### Which isotropic strain gives Cs2AgBiBr6 (Fm-3m) the wanted shortest interatomic distance

The aim is the isotropic strain at which the shortest interatomic distance of Cs2AgBiBr6 (Fm-3m) comes to 2.66 Å, within 0.01 Å. The runs use LDA in the unnamed plane-wave code. No setting other than -3, -2.25, -1.5, -0.75 and 0 % can be run.

At 0 %, the first run yields 2.69 Å.
The value so far is too high. Since stretching the lattice lengthens the bonds, the next run uses -1.5 %, which gives 2.64 Å.
A straight line through the last two runs reaches the target at about -0.90 %. The nearest available setting, -0.75 %, gives 2.66 Å.
This matches the target within the tolerance. The search ends here, after three runs.